Setting the electronic permittivity of WMoS4 (P-6m2) by varying the pressure

The task is to find the pressure at which WMoS4 (P-6m2) has an electronic permittivity of 12.39, to within 0.03. Each run uses PBE+D3(BJ) in the unnamed code. Runs can only be done at 0, 0.5, 1 and 1.5 GPa. Nothing in between is available.

A first run at 0 GPa gives a value of 12.19. Run 1 was at an end of the available range. The value was too low. The search continues on the one remaining side. Setting 0.5 GPa gives 12.34. The target is still ahead in the same direction. At 1.5 GPa, the result is 12.61. Since the results at 0.5 GPa and 1.5 GPa bracket the target, we try 1 GPa, which lies in between, and obtain 12.48. Settings 0.5 GPa and 1 GPa are neighbours, and their results enclose 12.39. Both miss the tolerance. The best available choice is 0.5 GPa, giving 12.34, while a straight line between the two results crosses the target at about 0.68 GPa.